For SnO (P4/nmm), the number of layers giving a band gap of 3.01 eV, within 0.10 eV, is located through PBE+D3(BJ) calculations in VASP. Only the following settings are available for runs: 1, 2, 3 and 4 layers.

Run 1 is at 2 layers: 1.00 eV. The first value was too low. A run at 3 layers, made to find the direction, gives 0.45 eV.

Moving to the other side, a run at 1 layer yields 3.04 eV. The result lies within the tolerance, and no further runs are needed.